At which biaxial strain in the (010) plane does PdPtGe (Pm) have a strain normal to the plane of −2.78 %, within 0.30 %? To find out, we run PET-OMAD-S calculations in UPET 0.3.1 at several settings. Here the available settings are -1.6, -0.8, +0.8 and +1.6 %, and results exist for no others.

A first calculation at +0.8 % yields −1.53 %.
The result up to now is too high. It is known that a crystal that is stretched in a plane usually gets thinner across it, so the setting should be changed in that sense, and we therefore try +1.6 %, obtaining −2.90 %.
Since this lies within the tolerance of the target value, we stop here, having made two runs in total.